Problem: among 12 films that contain cobalt, find one with a work function within 0.06 eV of 4.80 eV. Method: LDA, in CP2K, calculating one candidate after another. Earlier calculations give the mean nearest-neighbour distance of each candidate, listed in the table below.

```
candidate        crystal structure                     film  mean nearest-neighbour distance (Å)
ZnCo2Ge(110)               Heusler                    4.0 Å                               2.4118
CoGe(001)                    P2_13                    7.0 Å                               2.3002
La2Al6CoCu(100)                  –   8 Å, Co at the surface                               2.5267
La2GaCo2Si(100)                  –   8 Å, Ga at the surface                               2.4377
La2Co2SiSn(100)                  –   8 Å, Sn at the surface                               2.4720
CaCo2P2(100)                I4/mmm                    7.6 Å                               2.2478
CoNiSi4(100)                  Pmmn                    3.8 Å                               2.2642
LaCoSi(100)                      –   8 Å, Si at the surface                               2.4295
Co2Sn3Bi(101)                    –   8 Å, Bi at the surface                               2.5816
CoSi2(11-20)             CdI2 type                    7.0 Å                               2.2220
CoNi2Si6(100)                 Immm                    5.6 Å                               2.2768
Al5Co2(110)                      –  10 Å, Co at the surface                               2.3686
```

Since earlier results for films that contain cobalt show the work function mostly falling as the mean nearest-neighbour distance rises, we choose candidates with this in mind. The first candidate is La2Co2SiSn(100), and its work function comes out as 3.49 eV. The result is below the target. The next candidate should have a smaller mean nearest-neighbour distance, so we take CoSi2(11-20) (2.2220 Å) and obtain 4.83 eV. That matches the target of 4.80 eV, and the search is complete.